# Dependence of the mean nearest-neighbour distance of Li2ZnSnSe4 (I-4) on the biaxial strain in the (001) plane and choice of a working point

We look for the biaxial strain in the (001) plane that brings the mean nearest-neighbour distance of Li2ZnSnSe4 (I-4) to 2.528 Å within 0.001 Å, calculating with PBE in VASP. Within this protocol, a run can be made at each of -1, 0, +1 and +2 %, and at no setting outside this list.

The first run, at 0 %, gives 2.518 Å. So far the result is too low. It is known that stretching a crystal usually moves its atoms apart. The search therefore continues with +2 %, and the calculation returns 2.529 Å. The deviation from the target is now within the tolerance. The search therefore ends after two runs. For reference, interpolating between the runs gives about +1.82 % as the setting for exactly 2.528 Å.